Screening crystals that contain cadmium for a chosen value of the Young's modulus

To find which of 11 crystals that contain cadmium reaches a Young's modulus of 146.47 GPa within 5.00 GPa, the candidates are calculated one by one with SevenNet-l3i5 in SevenNet 0.13.0. Earlier calculations give the formation energy of each candidate, as listed below.

```
candidate    structure  formation energy (eV/atom)
Cd3Ni3Au2         Pmmm                      0.0013
AlInCdO4          Imma                     −1.9172
MnCd4S5           P3m1                     −0.6252
MgGa4CdO8        F-43m                     −1.8691
Cd2FeAgTe4          Cm                     −0.1912
MgZn2CdO4         Amm2                     −1.5826
Mg3CdHg2Te6         Pm                     −0.5710
CdFeCoPb          P4mm                      0.4631
ZnCdGeSnO6          R3                     −1.4595
ZnCd5Se3S3        P3m1                     −0.6255
Mg2ZnCdSe4        C2/m                     −0.8032
```

For crystals that contain cadmium, earlier results indicate that a higher formation energy usually comes with a lower Young's modulus. The search uses this as a guide.

A first calculation for MgZn2CdO4 yields 75.68 GPa. Too low a result points to a lower formation energy, and AlInCdO4, at −1.9172 eV/atom, is calculated next, yielding 149.24 GPa. With this result inside the tolerance, the search among crystals ends after two runs.